The aim is to identify which of 11 crystals of space group Imm2 that contain silicon has a volume per atom of 13.724 Å³, within 0.500 Å³. The volume per atom is calculated for one candidate at a time with r2SCAN in VASP 6.6.1. The table below lists the candidates together with their mean atomic mass, which is available beforehand.

```
candidate,mean atomic mass (u)
Hf3Si3P8,61.97
Hf3Si3As8,87.08
CoNiMoSi6,42.45
SiC3,16.03
TiTaVSi3,60.67
Si5Ge,35.51
Ta2V2Si7Ge,61.08
Hf3Si3N8,52.27
SiGe9,68.18
Ti2SiGeO8,27.04
SiGeO4,27.45
```

Among crystals of space group Imm2 that contain silicon, a higher mean atomic mass has mostly been found together with a larger volume per atom in earlier results, and the search is guided accordingly.

Starting with Hf3Si3N8, a value of 11.112 Å³ was obtained.

As the last result is too low, Ta2V2Si7Ge, with a higher mean atomic mass (61.08 u), was calculated next and gave 13.863 Å³.

The target of 13.724 Å³ is thereby met within the tolerance, and this crystal is identified as the one sought.